This section describes a search among 12 films that contain magnesium for one whose ionisation energy equals 10.3 eV, within 0.1 eV. Each candidate is calculated individually with PBE0@PBE in GPAW. Prior to these calculations, all structures were relaxed with PBE. Values of the band gap from earlier calculations are available for each candidate and are shown in the table below.

| candidate | crystal structure | film | band gap (eV) |
|---|---|---|---|
| MgSiN2(11-20) | P3m1 | 9.3 Å | 3.727 |
| SrMgF4(010) | Cmc2_1 | 7.4 Å | 9.208 |
| MgZnSe2(10-10) | P6_3mc | 7.2 Å | 3.489 |
| MgSiO3(0001) | R-3 | 9.2 Å | 6.234 |
| MgO(110) | rock salt | 12.0 Å | 4.374 |
| CsMgCl3(11-20) | – | 7 Å, Cl at the surface | 6.745 |
| MgZnCd2Te4(010) | Cm | 4.6 Å | 3.624 |
| MgZnSeS(11-20) | P3m1 | 8.1 Å | 4.303 |
| CsMgICl2(11-20) | – | 7 Å, I at the surface | 5.150 |
| MgPbSeS(11-20) | R3m | 6.1 Å | 2.104 |
| Mg2CdO3(010) | Immm | 9.0 Å | 3.945 |
| MgBe3O4(010) | Cm | 7.1 Å | 6.289 |

In earlier results for films that contain magnesium, those with a larger band gap have mostly shown a higher ionisation energy. The search makes use of this relation when selecting candidates.

For MgSiO3(0001), the first crystal considered, the calculation gives 6.9 eV.

The value lies below the target. The search therefore moves to SrMgF4(010), whose band gap of 9.208 eV is larger, and obtains 10.3 eV.

This is the crystal that was sought, and the search concludes here.